**Lattice parameter c of Sn (hcp) as a function of pressure**

For Sn (hcp), the pressure is varied until the lattice parameter c lies within 0.01 Å of 5.53 Å. The lattice parameter c at each setting is calculated with SevenNet-0 in SevenNet. Runs are available only at 0, 1.5, 3 and 4.5 GPa.

The search starts at 0 GPa, where the value is 5.56 Å.

The current value is too high, and pressure usually shortens the lattice parameters. This points to 1.5 GPa as the next setting. It gives 5.49 Å. Neither 0 GPa nor 1.5 GPa gives a result within the tolerance, although the target of 5.53 Å falls between them. These are neighbouring settings, so no other choice remains. The closest result is 5.56 Å, for 0 GPa, and a straight line between the two points reaches the target at about 0.6 GPa.